### Locating the pressure at which SrZrAl2O6 (R32) reaches the wanted band gap

This search fixes the pressure for which SrZrAl2O6 (R32) reaches a band gap of 3.670 eV, give or take 0.005 eV. Calculations: PBE, VASP. The structures come from an earlier relaxation with PBEsol, a different method from the one used here. We can run the calculations only at 0, 4, 8 and 16 GPa.

Starting point 0 GPa. Result: 3.609 eV. The value from the first run, at an end of the range, is too low. The search therefore continues on the remaining side with 8 GPa, and the result is 3.670 eV. With 3.670 eV at 8 GPa, the 3.670 eV target is met after two runs.